The question addressed here is the strain along [1-100] under uniaxial stress needed for the minimum direct gap of BN (P6_3/mmc) to reach 4.99 eV within 0.01 eV. It is answered by r2SCAN+rVV10 calculations run in VASP. Calculations are available only at 0, +1.2, +2.4 and +3.6 %.

The first run, at 0 %, gives 5.17 eV. A value that is too high at the extreme setting of the range leaves only one direction open. The search continued with +2.4 % and obtained 5.06 eV.

A linear estimate from the last two runs places the target near +3.9 %. The closest setting that can be used is +3.6 %, and it yields 4.99 eV. The result is close enough to 4.99 eV to lie within the tolerance, so the search stops here.

All runs described in this section are collected in the following table, in the order in which they were performed.

| strain (%) | minimum direct gap (eV) |
|---|---|
| 0 | 5.17 |
| 2.4 | 5.06 |
| 3.6 | 4.99 |